We calculate the formation energy of 10 crystals that contain calcium with PBE in SIESTA, one candidate at a time, until one comes within 0.08 eV/atom of -2.69 eV/atom.

For reference, the candidates and their volumes per atom from earlier calculations are:

| candidate | volume per atom (Å³) |
|---|---|
| CaMn2AsP (P3m1) | 19.699 |
| Sr2CaTa3O9 (Cmmm) | 13.272 |
| CaS (rock salt) | 23.352 |
| Ca2VFeO6 (P4/mmm) | 10.919 |
| CaHgGeSe3 (P-6) | 32.232 |
| CaLiSiHO4 (P2_1) | 11.060 |
| CaMgGe4O10 (P1) | 11.540 |
| CaGe2O5 (P-1) | 11.943 |
| Ca2ZrSnO6 (P4/mmm) | 13.927 |
| Ca5Si3 (I4/mcm) | 26.929 |

The search draws on a trend seen in earlier results for crystals that contain calcium: a larger volume per atom mostly comes with a higher formation energy. We start with Sr2CaTa3O9, which gives -2.95 eV/atom. That is too low, so we move to a crystal with a larger volume per atom: Ca2ZrSnO6, at 13.927 Å³. It gives -2.64 eV/atom. The result lies within the tolerance, which makes this crystal the answer.